Using PBEsol in CP2K 2026.2, we look for the biaxial strain in the (0001) plane at which Si3Sn (P3m1) reaches an in-plane stress of 2.40 GPa, allowing a deviation of 0.30 GPa. It is worth keeping in mind that the runs are limited to a fixed set of settings, namely -2, -1, +1 and +2 %.

The first run, at −1 %, gives −1.72 GPa. As more stretching needs more tensile stress, and the present value is too low, the search moves towards +1 %. With this setting we obtain 1.47 GPa. A straight line through the last two runs reaches the target at about +1.6 %. The nearest setting available is +2 %, which gives 2.95 GPa. No setting meets the tolerance. The target of 2.40 GPa falls between the results for the neighbouring settings +1 % and +2 %, and there is no setting between these two to try. Of the two, +2 % comes closer, giving 2.95 GPa. Interpolating linearly, we would expect the target near +1.6 %.